To determine the biaxial strain in the (0001) plane that gives Ga2Ge3Te6 (R3m) an in-plane stress of 0.886 GPa (within 0.200 GPa), I performed calculations with vdW-DF-cx in SIESTA 5.4.2. Calculations are available only at the following settings: -2, -1, +1 and +2 %.

The first run, at +2 %, gives 1.654 GPa. The search has so far produced a value that is too high. As more stretching needs more tensile stress, the setting to try next is -1 %. Its result is -0.691 GPa. On a linear estimate from the last two runs, the target lies at about +1.0 %. The next run was therefore at +1 %, which is as close as the settings allow, and it gives 0.931 GPa. With this result inside the tolerance, no further runs are needed. The search took three runs.